# Target elastic constant C11 among crystals of space group R3m

The 9 crystals of space group R3m are searched for an elastic constant C11 of 91.5 GPa, within 20.0 GPa, by calculating one candidate at a time with PET-OMat-S in UPET.

For each candidate, the mean nearest-neighbour distance from earlier calculations is as follows.

| candidate | mean nearest-neighbour distance (Å) |
|---|---|
| Hf2Ti3C2N3 | 2.19 |
| Si7Ge4C3 | 2.11 |
| CuSbS2 | 2.38 |
| AlBBiAs | 2.27 |
| In3Au2Pd | 2.76 |
| Al4Ga3As2N5 | 2.06 |
| Si7Ge3 | 2.39 |
| Zr2Ti5C3N4 | 2.18 |
| ScAgS2 | 2.52 |

The choice is guided by earlier results for crystals of space group R3m: where the mean nearest-neighbour distance is larger, the elastic constant C11 is mostly lower.

Starting with Si7Ge4C3 gives 143.6 GPa. The result is too high, so Zr2Ti5C3N4 follows, with a larger mean nearest-neighbour distance of 2.18 Å. It yields 451.2 GPa. Zr2Ti5C3N4 moved the result away from the target, so the mean nearest-neighbour distance is not the only factor. The search continues. Since the value is too high, the search moves to a larger mean nearest-neighbour distance: In3Au2Pd (2.76 Å), giving 69.5 GPa. Too low. Next is ScAgS2, whose mean nearest-neighbour distance is smaller at 2.52 Å, giving 98.2 GPa. This crystal meets the target 91.5 GPa within the tolerance and ends the search after four runs.